At which biaxial strain in the (001) plane does the mean nearest-neighbour distance of HfTa2NbC4 (Cm) reach 2.2114 Å, within 0.0030 Å? We answer this with PBEsol calculations in VASP. We can run the calculations only at -2.25, -1.5, -0.75 and 0 %.

Starting at 0 %, we obtain 2.2264 Å. The current value is too high. Physics tells us that stretching a crystal usually moves its atoms apart. On that basis we pick -1.5 % next and get 2.2055 Å.

A straight line through the last two points meets the target at roughly -1.08 %. At -0.75 %, the nearest setting, we get 2.2182 Å. No setting reaches 2.2114 Å within the tolerance. The target lies between the results for -1.5 % and -0.75 %, but neither comes close enough. The closest is -1.5 %, with 2.2055 Å. A straight line between the two results reaches 2.2114 Å at about -1.15 %.

The table gives the full list of runs in the order in which they were made.

\begin{tabular}{lr}
\hline
strain (\%) & mean nearest-neighbour distance (Å) \\
\hline
0 & 2.2264 \\
-1.5 & 2.2055 \\
-0.75 & 2.2182 \\
\hline
\end{tabular}